The task is to find the thickness of a film with (001) faces that gives HfO2 (I4_1/amd) a minimum direct gap of 4.25 eV. The result may differ from the target by 0.01 eV. Each run uses r2SCAN in VASP. Before these calculations, the structures were relaxed with another method. That method was PBEsol. The only settings that can be computed are 5.2, 7.8, 10.5 and 13.1 Å.

The first setting tried is 5.2 Å. The calculation gives 4.55 eV. With the starting setting at the edge of what is available and its result above the target, the search can only proceed in one direction. It moves to 10.5 Å, where the calculation returns 4.30 eV. The change was in the right direction. It was too small. A run further on, at 13.1 Å, gives 4.25 eV. The result lies within the tolerance. The search took three runs in total.